Among 13 crystals that contain strontium, the one sought has an effective electron mass of 0.668 mₑ, allowing 0.010 mₑ. Its effective electron mass is obtained candidate by candidate with PBE in FLEUR MaX-R8.1. The crystal structures had been relaxed with PBEsol before these calculations. Known values of the band gap from earlier calculations are collected for all candidates here.

| candidate | structure | band gap (eV) |
|---|---|---|
| Sr2ClF3 | R3m | 6.073 |
| SrLi4Se2Br2 | P4/mmm | 2.670 |
| BaSrZrSnO6 | Pmmm | 3.603 |
| Ba3SrTe4 | Pm-3m | 1.570 |
| SrGa2As2 | P2_1/c | 1.014 |
| SrAlGeH | P3m1 | 0.589 |
| SrTi2PbO6 | Fm-3m | 1.978 |
| BaSrZrPbO6 | F-43m | 2.522 |
| SrPbF4 | R-3m | 4.597 |
| SrTiO3 | P4mm | 1.900 |
| BaSrHf2O6 | Cmmm | 3.706 |
| SrF2 | fluorite | 7.033 |
| SrTe | rock salt | 1.666 |

The choice is guided by earlier results for crystals that contain strontium: those with a larger band gap mostly have a larger effective electron mass.

A first calculation, for SrTi2PbO6, yields 0.612 mₑ. With the result too low, SrLi4Se2Br2 is chosen for its larger band gap of 2.670 eV. It returns 0.663 mₑ. Here the crystal that was looked for is found, and no further candidates are needed.